Among 13 crystals that contain hafnium, we look for one that reaches a formation energy of -2.040 eV/atom, within 0.200 eV/atom, calculating each candidate with r2SCAN in VASP 6.6.1.

We know the mean nearest-neighbour distance of each candidate from earlier calculations, and the table shows these values.

| candidate | structure | mean nearest-neighbour distance (Å) |
|---|---|---|
| HfSiO4 | I4_1/amd | 1.70 |
| HfZnCu2Se4 | I-42m | 2.44 |
| HfSi2Ge4SnO16 | Cm | 1.86 |
| Ba2Sr2Zr3HfO12 | P-1 | 2.21 |
| ZrHf2TiN4 | I-4m2 | 2.22 |
| BaSrZrHfO6 | P4/mmm | 2.24 |
| HfGeSn2Sb4 | Cm | 2.72 |
| Hf2Ir | I4/mcm | 2.77 |
| LaHfNO2 | Pmma | 2.15 |
| HfCoSb | half-Heusler | 2.70 |
| HfTi5Si4 | P4/m | 2.53 |
| HfSi | Cmmm | 2.70 |
| Hf2SeN2 | Immm | 2.25 |

Earlier results for crystals that contain hafnium show that those with a larger mean nearest-neighbour distance mostly have a higher formation energy, and this guides the choice of the next candidate.

We begin with BaSrZrHfO6 and obtain -3.680 eV/atom. The result lies below the target. We therefore turn to HfCoSb, whose mean nearest-neighbour distance of 2.70 Å is larger, and obtain 0.315 eV/atom. A straight line through the last two results puts the target at a mean nearest-neighbour distance of about 2.43 Å. Among the crystals left, HfZnCu2Se4 comes nearest with 2.44 Å, and it gives -0.755 eV/atom. Too high, so we pick a crystal with a smaller mean nearest-neighbour distance, namely Hf2SeN2 at 2.25 Å. It yields -1.943 eV/atom. The crystal thus fulfils the condition, and the search ends after four runs.